Which share of Sb replaced by P brings the volume per atom of AlGa5Sb6 (Cm) to 27.16 Å³, give or take 0.40 Å³? The calculations below, done with PET-MAD-S 1.6 in UPET 0.3.1, settle it. Runs were only possible at 0, 16.7, 50, 83.3 and 100 %, so the answer is limited to those points.

The first run, at 100 %, gives 20.27 Å³. With the first run at the end of the range already too low, the search could only move one way. Running 50 % gave 24.27 Å³. From a linear estimate through the last two runs, the target should be near 14 %. The closest available setting, 16.7 %, gives 27.43 Å³. Close enough: the result is within tolerance, and three runs were needed in total.